A crystal with a target band gap among crystals of space group R3m

To find which of 8 crystals of space group R3m comes within 0.08 eV of a band gap of 2.02 eV, I ran LDA in CP2K for one candidate at a time. The geometries come from a prior relaxation with HSE06.

The table gives the known mean atomic mass of each candidate.

```
candidate    mean atomic mass (u)
Ga4InP5                     54.86
CuCSN                       30.41
CuSeCN                      42.13
SiC                         20.05
Al2Ga3SbP4                  50.88
Zn2Cd3Te3S2                 91.49
Cu4Se3C4SN4                 39.20
Cu4SeC4S3N4                 33.34
```

The choice of candidates rests on earlier results for crystals of space group R3m: those with a higher mean atomic mass mostly have a smaller band gap.

The first candidate is Cu4Se3C4SN4, with a band gap of 1.72 eV. The value is too low, so a lower mean atomic mass is needed. CuCSN, at 30.41 u, gives 2.00 eV. That meets the target of 2.02 eV, and the search stops after two runs.